Which biaxial strain in the (001) plane gives TiPt2SnS8 (C2/m) an effective hole mass of 0.772 mₑ, within 0.002 mₑ? Runs with PBE in VASP settle it. Calculations can be done at 0, +1.2, +2.4 and +3.6 % and at no other setting.

A run at 0 % yields 0.854 mₑ. Starting at the extreme setting left a value that is too high. Every remaining setting lies on one side. The next run uses +1.2 % and gives 0.784 mₑ.

The direction holds, so the next run continues to +2.4 %. It gives 0.771 mₑ. That result is close enough to 0.772 mₑ. The search stops after three runs.